BSb (zinc blende): determination of the share of Sb replaced by As that yields a specified bulk modulus

The target is a bulk modulus of 132.9 GPa ± 2.0 GPa for BSb (zinc blende). The share of Sb replaced by As is varied, and each setting is evaluated with LDA in CP2K. No settings other than 0, 25, 50, 75 and 100 % are accessible in the calculations.

Starting at 100 % gave 143.5 GPa. The first run was made at the extreme end of the available settings, and its result was too high. Only settings on one side therefore remain, and 75 % was taken next. It gave 132.2 GPa. This lies within the tolerance, and the search was completed.